### Target minimum direct gap for Cu2HgSiS4 (I-42m): search over pressure

The aim is to find the pressure at which the minimum direct gap of Cu2HgSiS4 (I-42m) reaches 0.63 eV, within 0.01 eV. This is determined by calculations with OFR2 in VASP. Runs can be performed at 0, 2, 4, 6 and 8 GPa, and at no other setting.

The search starts at 0 GPa, with a result of 0.51 eV. The first run used the extreme setting at one end of the available range, and its value was already too low. Only settings on one side of it could therefore raise the value, and the next run used 2 GPa, which gave 0.57 eV.

A straight line through the last two runs reaches the target at about 4.0 GPa. The nearest available setting is 4 GPa, which gives 0.63 eV. The result agrees with the target of 0.63 eV within the tolerance, so no further runs were made.